We looked for a crystal with a mean nearest-neighbour distance of 2.5219 Å, within 0.0200 Å, among 11 crystals of space group Cm that contain arsenic. Each candidate was calculated in turn with PET-OMat-S in UPET.

Already known for all candidates was the mean atomic mass, as shown in the following table.

```
candidate      mean atomic mass (u)
Al3GaB2As4P2                  44.49
TaNb2AsP2                     83.94
Al3In3Sb4As2                  88.52
MgIn2As                       82.22
Al5In3As8                     67.42
AlGa5As2N4                    48.46
Ag2As2TeSe2S3                 74.73
AlGa3As3P                     61.49
Ga8Sb3As5                     81.10
Al4GaAsP4                     37.65
Ga4Sb4As3P5                   71.60
```

Earlier results for crystals of space group Cm that contain arsenic had shown that those with a higher mean atomic mass mostly had a larger mean nearest-neighbour distance, and this guided the choice.

1. Starting with Al4GaAsP4, the calculation gave 2.3918 Å.
2. Since the result was too low, the search moved to AlGa5As2N4, a crystal with a higher mean atomic mass of 48.46 u. Its value was 2.0517 Å.
3. Against expectation, the result for AlGa5As2N4 lay further from the target, showing that the mean atomic mass was not all that counted. Further candidates followed. As the value was below the target, Al3In3Sb4As2 was calculated next, having a higher mean atomic mass, 88.52 u. It gave 2.6630 Å.
4. A straight line through the last two results put the target at a mean atomic mass of about 79.27 u. Of the candidates left, Ga8Sb3As5 came nearest, at 81.10 u, and it gave 2.5255 Å.

It was thus the crystal that had been looked for, with a result matching the target of 2.5219 Å.